Target: a lattice parameter a of 5.1837 Å for ZrSi2O6 (C222), within 0.0040 Å. Variable: pressure. Method: PBEsol in GPAW 26.7.0. The calculations can be done at 0, 1.5, 3, 4.5 and 6 GPa and at no other setting.

The search begins at 0 GPa, with a result of 5.2073 Å. Because pressure usually shortens the lattice parameters and the current value is too high, the next setting to try is 1.5 GPa. This yields 5.1822 Å. The result is close enough to the target 5.1837 Å. No further run is needed. Interpolation between the runs puts exactly 5.1837 Å at about 1.41 GPa.